At what biaxial strain in the (001) plane does the mean nearest-neighbour distance of In2IBr (Cm) come to 3.0793 Å, within 0.0009 Å? Calculations with LDA in SIESTA will settle this. It is worth stating the constraint explicitly: the only settings available for runs are -2, -1, 0, +1 and +2 %.

A first run at -1 % yields 3.0814 Å.

The value so far is too high. Since stretching a crystal usually moves its atoms apart, the next setting should lie on the side this indicates, and so we take -2 %, which gives 3.0767 Å.

No available setting meets the tolerance. The target of 3.0793 Å lies between the results for the neighbouring settings -2 % and -1 %, yet both miss it by too much. The nearest is -1 %, with 3.0814 Å, and linear interpolation places the target at roughly -1.4 %.